Search for a wanted minimum direct gap among crystals of four elements

This memo describes a search among 11 crystals of four elements for a crystal whose minimum direct gap is 5.21 eV, within 0.20 eV. Each candidate is calculated in turn with PBEsol in VASP 6.6.1.

For each candidate, the formation energy has been calculated before. These values are collected in the table below.

```
candidate          formation energy (eV/atom)
Cd6TeSe3S2 (Pm)                       −0.5329
Zn5HgTe5S (Cm)                        −0.3677
KZr2BiO6 (P4/mmm)                     −2.6255
KLaC2O6 (Cm)                          −2.2130
ScAl4InN6 (P3m1)                      −1.2187
ZrMn2GeO6 (R3)                        −2.0918
KNa2AlF6 (Fm-3m)                      −3.0062
Al4InAs3P2 (R3m)                      −0.4041
Zn3Cd2Se4S (R3m)                      −0.6248
YSc2AlN4 (I4/mmm)                     −1.6892
Ba2CuClO2 (R-3m)                      −2.1942
```

For crystals of four elements, earlier results indicate that the minimum direct gap is mostly smaller where the formation energy is higher. The choice of candidates follows this trend. A first calculation for Al4InAs3P2 gives a minimum direct gap of 1.13 eV. This is too low, so the next candidate has a lower formation energy: KZr2BiO6, whose formation energy is −2.6255 eV/atom. It gives 2.57 eV. That is too low. A candidate with a lower formation energy is needed, so KNa2AlF6 (−3.0062 eV/atom) comes next and gives 5.32 eV. With 5.32 eV, KNa2AlF6 meets the target of 5.21 eV. This took three runs.